The pressure at which WMoO6 (Imma) attains a lattice parameter c of 7.88 Å, within 0.01 Å, is sought through calculations with PBEsol in VASP. Results are available solely for 0, 1.5, 3 and 4.5 GPa.

The first run, at 0 GPa, gives 7.94 Å. The value so far is too high. Since pressure usually shortens the lattice parameters, the next run uses 3 GPa, which gives 7.84 Å.

By a straight line through the two latest runs, the target lies at about 1.8 GPa, so 1.5 GPa is next, giving 7.88 Å. As this lies within the tolerance, no further runs are needed. The search took three runs.